Thickness of a film with (100) faces needed for a chosen work function in Pt2Si (I4/mmm)

Goal: find the thickness of a film with (100) faces that gives Pt2Si (I4/mmm) a work function of 5.267 eV, to within 0.003 eV. Each run is a PBE calculation in PySCF 2.15.1. Before the calculations, the structures were relaxed with PBEsol. We can only run the calculations at 5.9, 7.9, 9.8 and 11.8 Å.

A first calculation at 9.8 Å returns 5.273 eV. The result is above the target. A single run cannot tell the direction, so the next one is at 11.8 Å. It gives 5.285 eV.

The value moved the wrong way, so we try 7.9 Å on the other side. The result is 5.266 eV. The result meets the tolerance. We stop here.

The table below lists all runs in the order they were made.

```
thickness (Å)  work function (eV)
9.8                         5.273
11.8                        5.285
7.9                         5.266
```